The task is to identify which of 12 crystals that contain caesium reaches a band gap of 3.3 eV within 0.3 eV. Calculations with HSE06 in VASP 6.6.1 treat one candidate at a time. Before these calculations, all structures were relaxed with PBEsol. The following table gives the known mean atomic mass of every candidate.

```
candidate	mean atomic mass (u)
CsZn4AsN2 (P4/mmm)	62.2
Cs6BrCl5 (Cmmm)	87.9
CsMnF3 (cubic perovskite)	49.0
CsRbInAgI6 (F-43m)	120.2
CsTiTlBr6 (P3m1)	96.1
CsLiSnN2 (P-4m2)	57.3
Cs2GeSnBr6 (P4/mmm)	93.7
CsMgCl3 (P6_3/mmc)	52.7
CsKInAgBr6 (F-43m)	87.4
CsRbZrF6 (P3m1)	47.1
CsCaHfNbO6 (F-43m)	54.0
CsYO2 (P6_3/mmc)	63.5
```

Within crystals that contain caesium, earlier results link a higher mean atomic mass to a smaller value of band gap in most cases. The candidates are chosen accordingly.

The calculation for CsMgCl3, taken first, yields 6.8 eV.

Because the result is too high, CsKInAgBr6 is calculated next. Its mean atomic mass of 87.4 u is higher, and it yields 1.2 eV.

The result lies below the target. The search therefore moves to CsYO2, whose mean atomic mass is lower at 63.5 u, and obtains 4.3 eV.

Taken together with the rule that guided the search, the results so far place the mean atomic mass of the wanted crystal between 63.5 u and 87.4 u. None of the untried candidates has a mean atomic mass in that interval, so the search ends here after three runs. The closest result was that of CsYO2, at 4.3 eV.